Among 10 crystals of space group I-42m, one with a band gap of 1.3 eV, within 0.2 eV, is sought. Calculations with LDA in Quantum ESPRESSO are run one candidate at a time. The volume per atom of every candidate is known from earlier calculations. We list them below.

```
candidate   volume per atom (Å³)
Cu3AsSe4                   20.29
Rb3TaO8                    15.26
NiSi3P4                    16.92
AlCd2AgS4                  21.91
CdCu2SiTe4                 26.66
Au2HgSiTe4                 29.70
NaLaZr2O6                  13.07
KLaZr2O6                   13.33
Zn2AlAgS4                  19.31
InCd2AuSe4                 26.65
```

Earlier results for crystals of space group I-42m show a trend. Those with a larger volume per atom mostly have a smaller band gap. We use this to guide the choice. First, NaLaZr2O6 is calculated. The result is 3.8 eV. The result is above the target. The next choice is AlCd2AgS4, with a larger volume per atom of 21.91 Å³. It gives 1.2 eV. The value fits the target within the tolerance. The search ends after two runs.